The task was to identify which of 14 crystals of space group C2/c has a band gap on the k-point mesh of 2.18 eV within 0.10 eV. The band gap on the k-point mesh was computed successively for individual candidates with PBE+U in VASP 6.6.1. Gaps under 0.1 eV are given as zero.

Earlier calculations provide the formation energy for all candidates, as summarised below.

| candidate | formation energy (eV/atom) |
|---|---|
| Sr3NiSi2O8 | −3.099 |
| MnFe4O7 | −1.701 |
| LiCo2F7 | −2.404 |
| Ba3CrPtO6 | −2.393 |
| Na4Li2Co3O6 | −1.531 |
| CoSeO4F | −1.305 |
| NaCaCoF6 | −3.087 |
| CaCoF4 | −3.267 |
| NaMn2SnF9 | −2.779 |
| MnCoBi2O6 | −1.643 |
| KFeSi2O6 | −2.703 |
| MnZnSi2O6 | −2.723 |
| Cs3RbFe2O5 | −1.660 |
| Na3FeP2O8 | −2.498 |

Among crystals of space group C2/c, a higher formation energy has mostly been found together with a smaller band gap on the k-point mesh in earlier results, and the selection of candidates was guided accordingly.

We began with MnCoBi2O6, for which the band gap on the k-point mesh is 0.94 eV. Since the result is too low, Na3FeP2O8, whose formation energy is lower at −2.498 eV/atom, was calculated next, giving 2.43 eV. A straight line through the two most recent results meets the target at a formation energy near −2.355 eV/atom. The nearest remaining candidate, Ba3CrPtO6 with −2.393 eV/atom, gives 1.97 eV. With the value below the target, the search moved to LiCo2F7, a crystal with a lower formation energy (−2.404 eV/atom), which gives 2.08 eV. The search concludes with LiCo2F7, whose value of 2.08 eV meets the target after four runs.